Determination of the thickness of a film with (100) faces at which SiO2 (rutile) attains a specified mean nearest-neighbour distance

Calculations with PBEsol in GPAW 26.7.0 are used to establish the thickness of a film with (100) faces that gives SiO2 (rutile) a mean nearest-neighbour distance of 1.742 Å, to within 0.002 Å. Runs are limited to the following settings: 4.2, 6.3, 8.4 and 10.5 Å.

A first calculation is made at 6.3 Å, with the result 1.737 Å. This is too low. Since one run does not show which direction to take, a second run is made at 4.2 Å, giving 1.706 Å. The direction was wrong, and the setting is therefore moved to the other side, to 8.4 Å. This gives 1.743 Å. Agreement with the target within the tolerance is reached, and the search is closed, three runs having been made.